We sought the crystal among 11 crystals of three elements whose formation energy is -0.4390 eV/atom, within 0.1000 eV/atom. The formation energy was calculated for one candidate at a time with r2SCAN in VASP. For each candidate, the mean nearest-neighbour distance has been calculated previously. The values are collected below.

| candidate | mean nearest-neighbour distance (Å) |
|---|---|
| Ta3WN4 (P-6m2) | 2.2151 |
| CoAgSn2 (P-3m1) | 2.6176 |
| Nb2PtRu (P4/mmm) | 2.7691 |
| Ti5VN6 (C2/m) | 2.0875 |
| Zr3TiO8 (Pmmm) | 2.1427 |
| SiGe3Sn2 (P3m1) | 2.5450 |
| Mg3Se2S (I-4m2) | 2.5153 |
| TiNbO4 (Cmmm) | 1.9874 |
| ScGaO3 (Pnma) | 1.9874 |
| Sr2ZnN2 (I4/mmm) | 2.1158 |
| In4GeO8 (C2/m) | 2.0060 |

Among crystals of three elements, a larger mean nearest-neighbour distance mostly goes with a higher formation energy, according to earlier results. We use this to guide the search.

1. For the first candidate, Mg3Se2S, the formation energy came out as -1.5252 eV/atom.
2. With the result below the target, we turned to Nb2PtRu, whose mean nearest-neighbour distance of 2.7691 Å is larger. It yielded -0.4405 eV/atom.

It is therefore the crystal that was looked for. The search required two runs.